Calculations with PBE, run in the unnamed code, were used to find the share of S replaced by Se that brings the volume per atom of Sc4S3O3 (R32) to 17.444 Å³, allowing a deviation of 0.070 Å³. Calculations for this entry are available only at 0, 33.3, 66.7 and 100 %.

A first calculation at 0 % returns 16.105 Å³. The opening run sat at the end of the available range and fell short of the target. Only one direction is left to try, so 66.7 % follows, with a result of 16.971 Å³. The last step went the right way but not far enough, so the next run is at 100 %, further on, and gives 17.424 Å³. This result lies within the tolerance, and the search ends.